There are 13 crystals that contain hafnium to choose from. We want one with a Young's modulus of 82.46 GPa, give or take 10.00 GPa. We calculate one candidate at a time with SevenNet-l3i5 in SevenNet. For each candidate, the volume per atom is already known from earlier calculations. The table shows these values.

\begin{tabular}{lrr}
\hline
candidate & structure & volume per atom (Å³) \\
\hline
ZrHfN2 & C2 & 11.95 \\
Ba2ZrHfO6 & P4/mmm & 15.13 \\
HfRuSn2O6 & C2/m & 13.06 \\
HfSnO4 & P-42\_1m & 12.69 \\
HfTiNiSi2 & I-4m2 & 15.12 \\
HfTiN2 & P-6m2 & 10.63 \\
HfMoN & P3m1 & 13.48 \\
Zr3Hf3O2 & C2 & 17.92 \\
RbLaHf2O6 & P4/mmm & 14.20 \\
HfTiC2 & Pmmn & 11.45 \\
LiHf4CuS8 & F-43m & 20.25 \\
CsHf2AlS5O & Amm2 & 23.79 \\
HfTi4V2N7 & R3m & 9.64 \\
\hline
\end{tabular}

Earlier results for crystals that contain hafnium show a trend. Those with a larger volume per atom mostly have a lower Young's modulus. I used this to choose the next candidate.

The first candidate is HfTiC2. Its Young's modulus comes out as 419.26 GPa.

Since the result is too high, we look for a larger volume per atom. CsHf2AlS5O has 23.79 Å³. Its result is 78.06 GPa.

The value is close enough to 82.46 GPa. This crystal is the answer.